We seek the strain along [110] under uniaxial stress at which the band gap of TeO2 (P4_12_12) reaches 3.38 eV within 0.01 eV, using calculations with r2SCAN in VASP 6.6.1. The accessible settings are limited to -3.6, -2.4, -1.2 and 0 %.

A first run at 0 % gives 3.42 eV.

The first run, at the limit of the available settings, gave too high a value. Only the settings on one side are left, and -1.2 % is tried next: 3.38 eV.

This lies within tolerance, so the search stops after two runs.